Screening of crystals of space group I-42m for a chosen value of the lattice parameter a

Which of 14 crystals of space group I-42m reaches a lattice parameter a of 5.30 Å within 0.04 Å? I address this with CHGNet 0.3.0 calculations in the chgnet package, one candidate after another.

I use the known mean atomic mass of the candidates, given below, to guide the search.

| candidate | mean atomic mass (u) |
|---|---|
| CdCu2SnS4 | 60.8 |
| SrCaTi2O6 | 31.9 |
| ZnCu2GeTe4 | 96.9 |
| LaLuAl2O6 | 46.4 |
| LiHf2BiO6 | 66.9 |
| CdCu2SnSe4 | 84.3 |
| ZnCu2GeSe4 | 72.6 |
| NaScHf2O6 | 52.1 |
| Ga4CN2O | 41.9 |
| Zr3SnO8 | 43.4 |
| LaYAl2O6 | 37.8 |
| LaScAl2O6 | 33.4 |
| Zr3HfO8 | 48.3 |
| CdCu2SnTe4 | 108.6 |

Among crystals of space group I-42m, a higher mean atomic mass has mostly gone with a larger lattice parameter a in earlier results, and I rely on this to choose among the candidates. I begin with Ga4CN2O and find a lattice parameter a of 4.54 Å. Since the value is too low, the next candidate should have a higher mean atomic mass. I take CdCu2SnSe4 (84.3 u), which yields 5.87 Å. From a linear estimate based on the last two results, I expect the target near a mean atomic mass of 66.1 u. The nearest remaining candidate is LiHf2BiO6, at 66.9 u, which yields 5.65 Å. The result exceeds the target. I therefore choose LaLuAl2O6, whose mean atomic mass is lower at 46.4 u, and obtain 5.28 Å. The calculation for LaLuAl2O6 gives 5.28 Å and thus meets the target. In total, I needed four runs.